For 10 crystals that contain boron, the bulk modulus is calculated with PET-OMat-S in UPET, candidate by candidate, until one reaches 272.2 GPa within 8.0 GPa.

The following table lists the mean nearest-neighbour distance for each candidate, taken from earlier calculations.

| candidate | structure | mean nearest-neighbour distance (Å) |
|---|---|---|
| ZrNbB4 | Immm | 2.0369 |
| MnCrB8 | P2/m | 1.7915 |
| AlInBSb3 | Cc | 2.4710 |
| Ta5NbB4 | P4/m | 2.2411 |
| Al4GaBN6 | P3m1 | 1.8211 |
| AlIn3B2Sb3P3 | P31m | 2.2789 |
| MnFeB | Ima2 | 2.1261 |
| FeNiB | Ima2 | 2.1351 |
| ZrTi3B8 | P6/mmm | 1.9683 |
| VBC | P-6m2 | 1.8570 |

In crystals that contain boron, the bulk modulus is mostly lower when the mean nearest-neighbour distance is larger, as earlier results show. The search uses this trend to pick candidates.

For MnFeB, the first candidate, the result is 166.2 GPa.

The result is too low, so the next candidate has a smaller mean nearest-neighbour distance: VBC, with 1.8570 Å. It gives 274.5 GPa.

This crystal meets the target of 272.2 GPa, found after two runs.